We search 11 crystals of space group I-42d for one with a band gap of 0.4 eV within 0.1 eV, calculating band gap with PBE in the unnamed code for one candidate at a time.

Previously calculated formation energies for all candidates are as follows.

| candidate | formation energy (eV/atom) |
|---|---|
| Si2GeN4 | -0.6244 |
| MnCdTe2 | -0.2750 |
| BeSnP2 | -0.2441 |
| CdSnAs2 | -0.1353 |
| ZnGeP2 | -0.2327 |
| MgSiP2 | -0.4460 |
| GaAgSe2 | -0.4545 |
| GeSn2N4 | 0.2720 |
| RbPH2O4 | -1.8241 |
| HfSi2N4 | -1.0881 |
| SnSe2 | -0.3106 |

Previous results for crystals of space group I-42d establish a tendency for the band gap to be smaller where the formation energy is higher. The search makes use of this. Starting with HfSi2N4, the band gap is 2.9 eV. This is above the target, so the next candidate has a higher formation energy: ZnGeP2, with a formation energy of -0.2327 eV/atom. It gives 1.1 eV. From a linear fit to the last two results, the target corresponds to a formation energy near 0.1000 eV/atom. GeSn2N4, at 0.2720 eV/atom, is calculated next: 0.3 eV. This crystal meets the criterion. The search ends after three runs.